**Which strain along [0001] under uniaxial stress gives CdSiCS (P3m1) the wanted mean nearest-neighbour distance**

To find the strain along [0001] under uniaxial stress at which the mean nearest-neighbour distance of CdSiCS (P3m1) is 2.075 Å, within 0.001 Å, I ran a series of calculations with PBEsol in VASP 6.6.1. Runs are possible only at -1.5, -1, -0.5 and 0 %, so that is the set of settings to choose from.

The first setting was 0 %, with a result of 2.083 Å. Since the value was too high and stretching a crystal usually moves its atoms apart, the sensible next step was -1 %. It gave 2.077 Å. Drawing a straight line through the last two results puts the target at roughly -1.33 %. The closest setting I could use was -1.5 %, and there the result was 2.074 Å. Since this lies within the tolerance, the search was complete after three runs.